Candidates: 10 films that contain cadmium. The ionisation energy of each is calculated in turn with PBE in GPAW until one reaches 5.210 eV within 0.040 eV. Structures: relaxed in advance with PBEsol, not with the method used for these values.

Band gap for each candidate, from earlier calculations:

| candidate | crystal structure | film | band gap (eV) |
|---|---|---|---|
| Zn2Cd2TeS3(11-20) | – | 8 Å, Te at the surface | 2.21 |
| CdTe(10-10) | wurtzite | 4.0 Å | 1.98 |
| Cd2SeS(11-20) | R-3m | 7.8 Å | 0.17 |
| HgCdTe2(100) | Pmn2_1 | 9.2 Å | 1.27 |
| MgCd3Se2S2(010) | Cm | 4.2 Å | 2.52 |
| Cd2TeSe(11-20) | P3m1 | 6.7 Å | 1.74 |
| CaCd2Sb2(0001) | – | 8 Å, Cd at the surface | 0.72 |
| CdZnS2(11-20) | – | 8 Å, S at the surface | 2.21 |
| MgCdSnO4(010) | – | 10 Å, Mg at the surface | 1.37 |
| Cd3TeSe2(11-20) | P3m1 | 6.6 Å | 1.54 |

Earlier results for films that contain cadmium show that a larger band gap mostly goes with a higher ionisation energy. This guides the choice among films that contain cadmium.

Cd2SeS(11-20) is calculated first. Its ionisation energy is 5.074 eV. The last value is too low. Moving to a larger band gap, the next candidate is CaCd2Sb2(0001), with 0.72 eV. It gives 4.085 eV. The result for CaCd2Sb2(0001) moved away from the target, contrary to the rule of thumb. The band gap is therefore not the only factor. The search continues. To raise the value, a crystal with a larger band gap is taken: Cd2TeSe(11-20), at 1.74 eV. Its result is 5.581 eV. By a linear estimate from the last two results, the target lies at a band gap near 1.49 eV. Cd3TeSe2(11-20), at 1.54 eV, is the closest remaining candidate and gives 5.454 eV. Joining the last two results by a straight line gives a band gap of roughly 1.16 eV for the target. The closest candidate left is HgCdTe2(100), with 1.27 eV. It gives 5.212 eV. The target of 5.210 eV is met by this crystal, and the search stops here.